The aim was to find the biaxial strain in the (001) plane for which the volume per atom of ZrTi3Si2Ge2 (Pm) equals 15.650 Å³ to within 0.010 Å³. To this end, PBEsol calculations were run with GPAW. For this search, computations are limited to the settings -1.5, -1, -0.5 and 0 %.

Initially, 0 % was used, and 15.818 Å³ was obtained.

A value that is too high has been obtained up to this point. Since stretching a crystal usually gives it more volume, the setting -1 % is selected next, and the result is 15.656 Å³. The tolerance is met, and the search is concluded with two runs in total.